Our aim was to identify, among 9 crystals with the spinel structure, a crystal with a Young's modulus of 39.12 GPa to within 2.00 GPa. Each candidate's Young's modulus was calculated in turn with PET-OMat-S in UPET. The table below lists the mean nearest-neighbour distance of the candidates, taken from calculations carried out earlier.

```
candidate  mean nearest-neighbour distance (Å)
Y2CdSe4                                   2.75
Cr2CdS4                                   2.44
Cr2NiSe4                                  2.38
In2CdSe4                                  2.73
Al2CdS4                                   2.46
In2CdS4                                   2.60
HfFe2O4                                   2.03
Ga2CdS4                                   2.50
Mg2TiO4                                   1.93
```

Among crystals with the spinel structure, a larger mean nearest-neighbour distance has generally gone together with a lower Young's modulus in earlier results, so the search was steered accordingly.

For Al2CdS4, the first candidate, the Young's modulus turned out to be 78.13 GPa.

Since the value lay above the target, the next candidate was In2CdSe4, which has a larger mean nearest-neighbour distance of 2.73 Å, and its calculation returned 39.06 GPa.

With this result the sought crystal had been found, and no further candidates were examined.